At which biaxial strain in the (001) plane does the mean nearest-neighbour distance of IrRuSiGe (P4mm) reach 2.536 Å, within 0.001 Å? We answer this with r2SCAN calculations in the unnamed plane-wave code. We can only run the calculation at the following settings: -1, -0.5, 0, +0.5 and +1 %.

The first run, at 0 %, gives 2.541 Å. The value so far is too high. Since stretching a crystal usually moves its atoms apart, the next run uses −0.5 %, which gives 2.536 Å. With this, we are within the tolerance of the target, and no further runs are needed.